### A target surface energy among films with (10-10) faces that contain tin

We have 13 films with (10-10) faces that contain tin and want one with a surface energy of 0.57 J/m², give or take 0.04 J/m². The surface energy is obtained from PBE calculations in VASP, for one candidate after another.

From earlier calculations, the candidates have these values of mean nearest-neighbour distance:

| candidate | crystal structure | film | mean nearest-neighbour distance (Å) |
|---|---|---|---|
| CuAuSn2(10-10) | P-3m1 | 11.2 Å | 2.69 |
| NiAuSn2(10-10) | P-3m1 | 10.9 Å | 2.63 |
| SiSnC2(10-10) | P6_3mc | 5.8 Å | 1.89 |
| Na2AgSn(10-10) | P6_3/mmc | 4.2 Å | 2.93 |
| AuSn(10-10) | NiAs type | 11.5 Å | 2.84 |
| CuSn(10-10) | NiAs type | 14.2 Å | 2.61 |
| NiAgSn2(10-10) | P-3m1 | 7.2 Å | 2.60 |
| TiCuSn(10-10) | P6_3mc | 3.8 Å | 2.71 |
| AuPdSn2(10-10) | P-3m1 | 11.0 Å | 2.76 |
| ZnNiSn2(10-10) | P-3m1 | 7.3 Å | 2.56 |
| ZnPtSn2(10-10) | P-3m1 | 15.2 Å | 2.68 |
| Si5SnC6(10-10) | P31m | 4.8 Å | 1.83 |
| Na2LiSn(10-10) | P6_3/mmc | 13.0 Å | 2.94 |

For films with (10-10) faces that contain tin, previous results suggest that the surface energy is mostly lower where the mean nearest-neighbour distance is larger. The choice is guided by this.

We start with ZnPtSn2(10-10), whose surface energy comes out as 0.63 J/m².

That is too high, so next we take a crystal with a larger mean nearest-neighbour distance: TiCuSn(10-10), whose mean nearest-neighbour distance is 2.71 Å. It gives 1.36 J/m².

Contrary to the rule of thumb, TiCuSn(10-10) takes us further from the target. The mean nearest-neighbour distance is clearly not the only factor, and the search goes on. To bring the value down, we pick Na2LiSn(10-10), whose mean nearest-neighbour distance of 2.94 Å is larger. This yields 0.48 J/m².

A straight line through the last two results puts the target at a mean nearest-neighbour distance of about 2.92 Å. Of the candidates left, Na2AgSn(10-10) comes nearest (2.93 Å), and it gives 0.42 J/m².

The result for Na2AgSn(10-10) moved away from the target, against the rule of thumb, so the mean nearest-neighbour distance is evidently not all that counts. We continue the search. To bring the value up, we pick AuSn(10-10), whose mean nearest-neighbour distance of 2.84 Å is smaller. This yields 0.54 J/m².

That matches 0.57 J/m² within the tolerance, so this crystal is the one sought, found after five runs.